**Biaxial strain in the (0001) plane required for a given band gap of BN (wurtzite)**

At which biaxial strain in the (0001) plane does the band gap of BN (wurtzite) come to 5.409 eV, within 0.009 eV? Calculations with PBE, performed in the unnamed code, are used to answer this. Calculations are available only at the following settings: 0, +1, +2 and +3 %.

An initial run is made at 0 % and gives 5.228 eV. With the first run at the limit of the range giving too low a value, the remaining settings all lie on one side of it. Of these, +1 % is taken next. The result is 5.300 eV. The change was in the correct direction but insufficient, so the search continues further to +2 %, where the value is 5.360 eV. The linear estimate based on the last two runs is approximately +2.8 %. The closest setting that can be used is +3 %, and it yields 5.407 eV. The result agrees with the target of 5.409 eV within the tolerance, so no further runs are needed.